The aim is to locate the biaxial strain in the (0001) plane for which Al2AsP (P3m1) has a band gap of 2.349 eV, accurate to 0.005 eV, and ABINIT calculations at the G0W0@PBE level serve this purpose. Before these calculations, all structures were relaxed using PBE. In practice this question can only be addressed at 0, +1, +2 and +3 %, since these are the only settings at which runs are possible.

A calculation at 0 % provides the starting value of 2.362 eV.

A value that is too high at the very end of the range leaves only the settings on one side to be tried, and the search accordingly moved to +2 %, where the result was 2.248 eV.

With the target enclosed by the values at 0 % and +2 %, a run at the intermediate setting +1 % follows, giving 2.338 eV.

The target of 2.349 eV falls between the results for 0 % and +1 %, two neighbouring settings, and since neither is within the tolerance, the search concluded without a match. The closest result is that of +1 %, at 2.338 eV, while a straight line between the two points meets the target at about +0.5 %.

The following table gathers all of the runs just described, kept in their original sequence.

```
strain (%)	band gap (eV)
0	2.362
2	2.248
1	2.338
```